To find a minimum direct gap of 1.816 eV, within 0.060 eV, among 9 crystals that contain indium, I ran PBE calculations in GPAW with local orbitals for one candidate after another. These values refer to structures relaxed beforehand with PBEsol.

Below, the candidates are listed with their mean atomic mass, known in advance.

```
candidate	mean atomic mass (u)
LiInSn2O6 (Pmm2)	45.52
AlGaIn2O6 (P-6m2)	42.23
In2O3 (R-3m)	55.53
GaInO3 (R32)	46.51
In4SeS3 (Pm)	79.30
Ga3InO6 (Cm)	42.00
AlInO3 (C2/m)	37.96
AlGaIn2S6 (R3)	51.87
In4AsP3 (P-4m2)	78.39
```

For crystals that contain indium, previous results indicate that the mean atomic mass and the minimum direct gap tend to move in opposite directions: where the mean atomic mass is higher, the minimum direct gap is mostly smaller. This informs the order of candidates.

The first candidate is AlGaIn2S6, with a calculated minimum direct gap of 1.075 eV.

That is too low, so the next candidate should have a lower mean atomic mass: AlInO3, at 37.96 u. It gave 2.050 eV.

A linear estimate from the last two results points to a mean atomic mass near 41.30 u. The closest remaining candidate is Ga3InO6, at 42.00 u, which gives 1.781 eV.

That matches the target of 1.816 eV, so this crystal is the one looked for.